NaLiS2 (P6_3/mmc): finding the strain along [1-100] under uniaxial stress that gives the wanted volume per atom

Goal: a volume per atom of 19.21 Å³ for NaLiS2 (P6_3/mmc), within 0.01 Å³, by adjusting the strain along [1-100] under uniaxial stress. Calculations: PBEsol, GPAW. I have -1.6, -0.8, 0, +0.8 and +1.6 % to choose from when setting up runs, and nothing in between.

At −0.8 % the result is 19.07 Å³. The result so far is too low. Since stretching a crystal usually gives it more volume, I moved to 0 %, which gives 19.14 Å³. By a straight line through the two latest results the target lies at about +0.80 %. At +0.8 %, the closest available, I get 19.20 Å³. This lies within the tolerance, which ends the search after three runs.

All runs mentioned so far, in the order I made them:

```
strain (%)	volume per atom (Å³)
-0.8	19.07
0	19.14
0.8	19.20
```